The aim is to find which of 11 crystals of space group P2_1/c has a mean nearest-neighbour distance of 2.582 Å, within 0.030 Å. The mean nearest-neighbour distance is calculated for one candidate at a time with PBEsol in VASP.

The following table gives the known mean atomic mass of every candidate.

| candidate | mean atomic mass (u) |
|---|---|
| PdPtTe4 | 135.3 |
| Sr3Ge2As4 | 78.6 |
| La2ScAlO6 | 44.6 |
| SrBiO3 | 68.9 |
| BaBiO3 | 78.9 |
| Pt5Se4 | 143.5 |
| ZnCuS4 | 42.9 |
| PtI2 | 149.6 |
| Ca2SiO4 | 24.6 |
| CaBiO3 | 59.4 |
| Cu2BiS3 | 72.0 |

Among crystals of space group P2_1/c, a higher mean atomic mass has mostly gone together with a larger mean nearest-neighbour distance in earlier results, and the choice was made accordingly. For the first candidate, ZnCuS4, the result is 2.175 Å. Too low a value calls for a higher mean atomic mass. The next candidate, BaBiO3 with 78.9 u, gives 2.260 Å. The value is below the target, and Pt5Se4, with a higher mean atomic mass of 143.5 u, is tried next. It gives 2.436 Å. Since the value is too low, the next candidate should have a higher mean atomic mass. PtI2 (149.6 u) is chosen and gives 2.595 Å. This is the crystal being searched for, and the search ends after four runs.